### Identification of a crystal with a specified c-axis phonon-limited resistivity at 300 K among crystals of space group P4/mmm

A c-axis phonon-limited resistivity at 300 K of 44.2 μΩ cm, within 2.0 μΩ cm, is the target of this search among 12 crystals of space group P4/mmm. For each candidate, the c-axis phonon-limited resistivity at 300 K is obtained from a separate r2SCAN calculation in the unnamed plane-wave code.

Earlier calculations provide the Fermi velocity for each candidate. These values are collected below.

```
candidate	mean Fermi velocity (×10⁵ m/s)
InNiAu2	5.6
AlCu3	10.4
TiRu2Ge	3.6
Pt3Ru	3.8
AlGaNi2	7.1
Ta3In	4.0
ZrVB2	6.6
TaAl2Rh	5.3
V3W	4.0
TiVB2	6.4
ZrTiN2	7.4
CuRu3	4.1
```

Candidates are selected using a trend found in earlier results for crystals of space group P4/mmm: those with a higher Fermi velocity mostly have a lower c-axis phonon-limited resistivity at 300 K.

For CuRu3, the first candidate, the calculated c-axis phonon-limited resistivity at 300 K is 35.3 μΩ cm.

This result is below the target, so a crystal with a lower Fermi velocity is taken next: TiRu2Ge, whose Fermi velocity is 3.6 ×10⁵ m/s. It gives 73.7 μΩ cm.

The last result exceeds the target. A candidate with a higher Fermi velocity is therefore calculated: Ta3In (4.0 ×10⁵ m/s), which yields 45.2 μΩ cm.

With this result inside the tolerance, the crystal is identified as the one sought, after three runs.